This work finds, by PBEsol calculations with Quantum ESPRESSO, the biaxial strain in the (001) plane for which the mean nearest-neighbour distance of Hf4P4C (I4/mmm) equals 2.4124 Å to within 0.0020 Å. Runs are available at -3.6, -2.4, -1.2 and 0 % and at no intermediate values.

We start at 0 % and obtain 2.4257 Å. At this stage the result is too high. It is known that stretching a crystal usually moves its atoms apart. The search therefore moves to -2.4 %, which yields 2.4070 Å. Linear estimation from the last two points suggests about -1.7 %, so -1.2 % is run next, yielding 2.4163 Å. For the target of 2.4124 Å, the two neighbouring settings -2.4 % and -1.2 % give results on either side, both outside the tolerance. Closest among them is -1.2 %, with 2.4163 Å. Drawing a straight line between the two results gives about -1.7 %.